To find out which strain along [100] under uniaxial stress gives Al2NiCuRu2 (P4mm) a transverse strain of -0.173 %, within 0.040 %, we carry out a series of r2SCAN calculations in VASP. Calculations are available only at the following settings: -1, -0.5, +0.5 and +1 %.

The search opens with a run at +1 %, which gives -0.369 %. The value so far is too low. Since a crystal that is stretched in one direction usually shrinks across it, the next setting to try is -0.5 %, which gives 0.190 %. Drawing a straight line through the two most recent results, the target lies at roughly +0.47 %. At the nearest setting, +0.5 %, the result is -0.183 %. With that, the target is met within the tolerance, and the search ends.